# Candidate crystals that contain scandium for a prescribed bulk modulus

Out of 11 crystals that contain scandium, one is sought whose bulk modulus equals 85.07 GPa within 5.00 GPa. The bulk modulus is computed candidate by candidate with LDA in Quantum ESPRESSO 7.5. Earlier calculations give the volume per atom of each candidate. The values are listed below.

| candidate | volume per atom (Å³) |
|---|---|
| ScPt (CsCl type) | 16.834 |
| Sc3AlPb (Pm-3m) | 24.791 |
| ScAlGa2N4 (Cmmm) | 9.346 |
| YSc2AlN4 (P2/m) | 11.123 |
| Sc3AlN (Pm-3m) | 16.213 |
| ScAu (CsCl type) | 18.272 |
| ScPd2Sn (Heusler) | 16.612 |
| ScCuSn (half-Heusler) | 18.635 |
| ScPt2 (cubic Laves) | 16.653 |
| LaSc3N (Pm-3m) | 18.726 |
| ScPd3 (Cu3Au type) | 14.876 |

Earlier work on crystals that contain scandium links the volume per atom to the bulk modulus inversely. Where the volume per atom is larger, the bulk modulus mostly falls. This guides the selection. The first candidate is ScPd2Sn. Its bulk modulus comes out as 155.98 GPa. The result is above the target. Moving to a larger volume per atom leads to ScCuSn, whose volume per atom is 18.635 Å³. The calculation gives 105.61 GPa. Fitting a straight line through the last two results points to a volume per atom of about 19.460 Å³. LaSc3N is the closest candidate left, at 18.726 Å³, and gives 85.64 GPa. This crystal is therefore the one sought, and the search ends.